Find the strain along [001] under uniaxial stress for which the maximum zone-centre phonon frequency without LO shift of Al2CoRu (P4/mmm) equals 390.27 cm⁻¹, within 3.00 cm⁻¹. The calculations use MACE-MPA-0 and run in MACE. Calculations are available only at -3, -1.5, 0, +1.5 and +3 %.

Start with 0 %. The calculation returns 356.00 cm⁻¹. Too low. With one point we cannot tell which way to move. So we try -1.5 %. The result is 373.41 cm⁻¹.

The last two runs define a straight line. On it, the target lies at roughly -3.0 %. The closest setting we can use is -3 %, which gives 392.14 cm⁻¹. The result lies within the tolerance. We are done after three runs.